Which biaxial strain in the (11-20) plane gives Al2O3 (R-3c) a maximum zone-centre phonon frequency without LO shift of 747.5 cm⁻¹, within 1.0 cm⁻¹? Runs with PBEsol in the unnamed code are used to find it. Runs are available only at -0.75, 0, +0.75 and +1.5 %.

The first run, at +0.75 %, gives 723.4 cm⁻¹. The value falls short of the target. With only one run the direction is unclear. At 0 %, the second run gives 730.8 cm⁻¹. The last change helped, but not enough. The next setting is -0.75 %. There the value is 746.9 cm⁻¹. No further runs are needed. The tolerance is met.

The table below lists all runs described above, in the order in which they were made.

| strain (%) | max. phonon at Γ, no LO shift (cm⁻¹) |
|---|---|
| 0.75 | 723.4 |
| 0 | 730.8 |
| -0.75 | 746.9 |